Aim: a crystal among 9 crystals of space group P2/m with a shear modulus of 96.2 GPa, within 3.0 GPa. Method: PET-OMat-S in UPET, one candidate at a time. Known values of the volume per atom, from earlier calculations, for each candidate:

```
candidate     volume per atom (Å³)
CaY2Se4                      28.76
HfTaNb2N4                    11.16
HfNi2MoSi8                   15.10
Al2InNi                      16.76
Pb4TeSeS2                    29.79
TiTa2VGe4                    17.41
Ir2RuWO8                     11.17
CdGeSn4Se3S3                 25.01
TaNb4Ru5                     16.10
```

In earlier results for crystals of space group P2/m, the ones with a larger volume per atom have mostly shown a lower shear modulus. This guides which candidate I try next. The first candidate is CaY2Se4, which gives 26.1 GPa. The last value is too low. I continue with Ir2RuWO8, whose volume per atom of 11.17 Å³ is smaller, and get 96.6 GPa. With this crystal the target is met, and I end the search after two runs.